Runs with PET-OMAD-S in UPET are used to pin down the share of P replaced by As at which the lattice parameter c of Cd2SiGeP4 (I-4) equals 10.78 Å, to within 0.03 Å. Only 0, 25, 50, 75 and 100 % are on offer as run settings.

At 50 % the calculation returns 10.91 Å.

As the value is too high and a single run gives no direction, the next run is at 0 %. It comes out at 10.66 Å.

On a straight line through the last two results, the target would lie at about 24 %. The nearest setting to hand is 25 %. It gives 10.78 Å.

This meets the target of 10.78 Å to within the tolerance, and the search ends.